This entry records a search among 10 crystals of space group R3m for one with a transverse speed of sound of 2.708 km/s, within 0.040 km/s. Candidates are calculated one after another with GFN1-xTB, using tblite. Earlier calculations give the following volume per atom for the candidates:

\begin{tabular}{lr}
\hline
candidate & volume per atom (Å³) \\
\hline
Al4As2PN & 19.28 \\
Al2Ga3As2P3 & 22.38 \\
Al2GaIn4P7 & 24.29 \\
B5As2P3 & 12.40 \\
In5As2P3 & 27.12 \\
Ga5As2P3 & 23.05 \\
AlGa4As4N & 21.25 \\
Al3Ga4As7 & 22.99 \\
Al3Ga2As5 & 22.60 \\
Al5As2P3 & 21.49 \\
\hline
\end{tabular}

In earlier results for crystals of space group R3m, those with a larger volume per atom have mostly had a lower transverse speed of sound. This trend, which holds for crystals of space group R3m, is used to guide the choice. The first candidate is Ga5As2P3, with a transverse speed of sound of 2.881 km/s. As the result is too high, the search moves to a larger volume per atom, choosing Al2GaIn4P7 (24.29 Å³). This gives 2.694 km/s. That matches the target of 2.708 km/s, and the search stops after two runs.